We searched 11 crystals that contain nitrogen for one with a minimum direct gap of 0.4 eV, within 0.1 eV, calculating the minimum direct gap of each candidate in turn with r2SCAN+rVV10 in VASP. Structural relaxation had been carried out earlier with PBE, and the relaxed structures were used as given.

The mean atomic mass of each candidate was already known and is listed below.

```
candidate   structure  mean atomic mass (u)
Y6ScInN8         R-3m                    50
ScInN2             Cm                    47
YScN2          P4/mmm                    40
ScAlN2           C2/m                    25
Sc8AlGaN10       R-3m                    30
Sc4InN5          R-3m                    36
Y2Sc5N7          R-3m                    36
YSc6GaN8         C2/m                    34
KLiPbN2         P-4m2                    56
Zr5SnN8         F-43m                    49
AlN          P6_3/mmc                    20
```

Among crystals that contain nitrogen, earlier results indicated that the minimum direct gap was mostly smaller where the mean atomic mass was higher. The search was guided by this.

The search began with AlN. Its minimum direct gap was calculated as 3.8 eV. With the result too high, we chose KLiPbN2, whose mean atomic mass of 56 u was higher. Its calculation gave 0.3 eV. With this result close enough to 0.4 eV, the search among the crystals was complete.